A survey of crystals that contain silicon in search of a wanted volume per atom

Suppose we need a crystal with a volume per atom of 13.6 Å³, within 0.6 Å³, from a set of 11 crystals that contain silicon. Calculations with MACE-MPA-0 in MACE are done for one candidate after another. The following table gives the known mean atomic mass for every candidate.

```
candidate            mean atomic mass (u)
TaPdSi (P-62m)                      105.2
Ti3Co3SiGe2 (P-62m)                  54.9
La5Si3 (I4/mcm)                      97.4
Si2Ge2SnC (P3m1)                     55.4
Mg2SiGeO6 (C2/m)                     24.5
Si2GeSn (Cm)                         61.9
ZrNbSi2O8 (P-4m2)                    30.7
TiPdSi (P-62m)                       60.8
SiGe2Sn (C2/m)                       73.0
Si4Ge3SnPb3C5 (Pm)                   70.7
Si2Pb3C (I-4m2)                     115.0
```

Earlier results for crystals that contain silicon show that those with a higher mean atomic mass mostly have a larger volume per atom. This guides the choice of the next candidate.

1. Starting with TaPdSi, we obtain 15.0 Å³.
2. The value lies above the target, so the next candidate should have a lower mean atomic mass. We choose SiGe2Sn (73.0 u) and obtain 24.9 Å³.
3. The result for SiGe2Sn moved away from the target, against the rule of thumb, so the mean atomic mass is evidently not all that matters. Being above the target, this points to a lower mean atomic mass, so we try Mg2SiGeO6 at 24.5 u. It yields 8.9 Å³.
4. A straight line through the last two results puts the target at a mean atomic mass of about 38.7 u. Of the remaining candidates, ZrNbSi2O8 comes nearest with 30.7 u, and it gives 10.1 Å³.
5. From a linear estimate based on the last two candidates, a mean atomic mass of about 48.8 u should meet the target. The nearest remaining crystal is Ti3Co3SiGe2, with 54.9 u, and its result is 13.5 Å³.

This crystal is the one we were looking for, found after five runs.